Among 10 crystals that contain bismuth, the task is to find a crystal whose Young's modulus is 172.9 GPa to within 3.0 GPa. The Young's modulus is calculated with SevenNet-l3i5+D3(BJ), in SevenNet 0.13.0, candidate by candidate. For each candidate, the volume per atom from earlier calculations is as follows.

<table>
<tr><th>candidate</th><th>structure</th><th>volume per atom (Å³)</th></tr>
<tr><td>BiSb3Te4SeS</td><td>Cm</td><td>29.546</td></tr>
<tr><td>Bi2Sb2Te5S</td><td>Cm</td><td>31.022</td></tr>
<tr><td>HfRhBi</td><td>half-Heusler</td><td>21.494</td></tr>
<tr><td>TaBi2SbO8</td><td>P2/c</td><td>15.786</td></tr>
<tr><td>Bi2Se3</td><td>R-3m</td><td>28.262</td></tr>
<tr><td>Mg3Bi2</td><td>P-3m1</td><td>27.535</td></tr>
<tr><td>BiSbBr2O2</td><td>Imma</td><td>20.384</td></tr>
<tr><td>ScBiO4</td><td>I-4</td><td>28.335</td></tr>
<tr><td>BiSb3Te4Se2</td><td>Pm</td><td>29.872</td></tr>
<tr><td>AlGaBi2O6</td><td>R3</td><td>11.537</td></tr>
</table>

Earlier results for crystals that contain bismuth show that those with a larger volume per atom mostly have a lower Young's modulus, which guides the choice.

1. The search starts with HfRhBi, which gives 97.5 GPa.
2. Too low, so the search moves to a smaller volume per atom and takes AlGaBi2O6, with 11.537 Å³. The result is 174.9 GPa.

This crystal is the one sought, and the search ends.